Task: among 9 crystals of space group P-4m2, find one with an elastic constant C11 of 120.01 GPa to within 3.00 GPa. Candidates are calculated one after another with MACE-MPA-0 in MACE 0.3.16. Earlier calculations give the mean nearest-neighbour distance for all candidates, collected in this table.

| candidate | mean nearest-neighbour distance (Å) |
|---|---|
| Li2MnCoP2 | 2.3631 |
| RbScCdN2 | 2.4223 |
| GaInP2 | 2.4748 |
| GaInSb2 | 2.7424 |
| Mn2NCl | 2.0320 |
| La2MoSbSe2 | 2.9484 |
| Ga2Fe3Mo3C2 | 2.1086 |
| CdHgTeS | 2.6854 |
| AlIn5P6 | 2.5400 |

Earlier results for crystals of space group P-4m2 show that those with a larger mean nearest-neighbour distance mostly have a lower elastic constant C11, which helps pick the next candidate.

The first run is GaInSb2, giving 78.92 GPa. Below target. Next is CdHgTeS, with a smaller mean nearest-neighbour distance (2.6854 Å). Result: 60.57 GPa. The result for CdHgTeS goes against the guide, so there is more at play than mean nearest-neighbour distance. We keep going. To bring the value up, the next candidate has a smaller mean nearest-neighbour distance: AlIn5P6 (2.5400 Å). The result is 122.66 GPa. This is the crystal we were looking for, found after three runs.